To identify which of 8 crystals that contain tantalum reaches a density of 8.2 g/cm³, within 0.2 g/cm³, the candidates are calculated in turn with PBEsol in VASP.

The mean atomic mass of each candidate is already known and is listed below.

| candidate | structure | mean atomic mass (u) |
|---|---|---|
| Ta3RuC2 | P6_3/mmc | 111.3 |
| Ta8NiC4S8 | R-3m | 86.2 |
| TaNbAg2O6 | P4/m | 58.6 |
| Ta3V3AsP5 | Cm | 77.1 |
| TaNb3Al4O16 | Immm | 34.3 |
| TaNb2B6 | R-3m | 48.0 |
| TaNbSb2 | Cm | 129.3 |
| TaFeS2O2 | P2/m | 55.5 |

Earlier results for crystals that contain tantalum indicate that a higher mean atomic mass mostly comes with a higher density, and the candidates are chosen with this in mind.

As the first candidate, Ta3V3AsP5 is calculated, and its density comes out as 8.8 g/cm³. Too high a value is obtained, so the search moves to a lower mean atomic mass. For TaFeS2O2, with 55.5 u, the result is 6.4 g/cm³. Too low a value is obtained, so the search moves to a higher mean atomic mass. For TaNbAg2O6, with 58.6 u, the result is 8.1 g/cm³. The crystal sought is thus found after three runs.